**Finding a wanted surface energy among films that contain magnesium**

Using r2SCAN in VASP 6.6.1, the surface energy is calculated for candidates from a set of 9 films that contain magnesium, one after another, until one reaches 0.34 J/m² within 0.03 J/m².

The table below lists the mean nearest-neighbour distance of each candidate, taken from earlier calculations.

```
candidate        crystal structure    film  mean nearest-neighbour distance (Å)
LiMgPdSn(110)                F-43m   4.5 Å                                2.685
MgHg2Te3(100)                I-4m2   6.9 Å                                2.781
MgTe(11-20)               wurtzite  11.5 Å                                2.751
Sr4MgZnN4(100)                Cmmm   5.4 Å                                2.160
MgZn2O3(010)                  Imm2   4.8 Å                                1.883
MgPb2Te2Se(110)               I4mm   6.3 Å                                2.829
MgZn2(001)                    C2/c   9.6 Å                                2.732
Mg2Sn(111)            antifluorite  11.8 Å                                2.877
MgF2(101)                   rutile  10.3 Å                                1.943
```

Earlier results for films that contain magnesium show that those with a larger mean nearest-neighbour distance mostly have a lower surface energy. This guides the choice of candidates. Starting with MgPb2Te2Se(110), the search obtains a surface energy of 0.16 J/m². Since the result is below the target, a crystal with a smaller mean nearest-neighbour distance is chosen next. This is LiMgPdSn(110), whose mean nearest-neighbour distance is 2.685 Å, and its result is 0.87 J/m². The last two results, joined by a straight line, indicate a mean nearest-neighbour distance of about 2.792 Å. The next candidate is therefore MgHg2Te3(100), whose mean nearest-neighbour distance of 2.781 Å is closest, and the calculation gives 0.24 J/m². From the last two results, a linear estimate puts the target at a mean nearest-neighbour distance of about 2.766 Å. The best match among the remaining candidates is MgTe(11-20), with 2.751 Å. It gives 0.36 J/m². That result is within the tolerance, so this is the crystal that was sought.